### Identifying, among crystals that contain zinc, a crystal with a specified formation energy

Among 11 crystals that contain zinc, a crystal is sought with a formation energy of −0.37 eV/atom, within a tolerance of 0.04 eV/atom. The formation energy of each candidate is calculated in turn with PBE, using VASP.

The mean atomic mass of each candidate, already known, is listed in the following table.

```
candidate	mean atomic mass (u)
Zn2PbAsP (P4mm)	89
MgZnSn2O4 (Pmmm)	49
La3Zn4Ni2Pd2 (Immm)	92
TiZn (CsCl type)	57
ZnCdPBr (Cm)	72
ZnNiO2 (R-3m)	39
Zn2Hg2TeSe2S (R3m)	106
Mg2Zn5CdS8 (R3m)	47
ScZn3InO6 (R3m)	41
Zn2CdCuO4 (P3m1)	46
ZnHg2PbTe2S2 (P3m1)	124
```

Previous results for crystals that contain zinc indicate that the formation energy is mostly higher where the mean atomic mass is higher. This relation informs the selection.

1. The first candidate is ZnNiO2, for which the formation energy comes out as −0.94 eV/atom.
2. The result lies below the target. A candidate with a higher mean atomic mass is therefore selected, namely ZnCdPBr, at 72 u, and its calculation yields −0.34 eV/atom.

Accordingly, this is the crystal that was looked for, and no further candidates need be examined.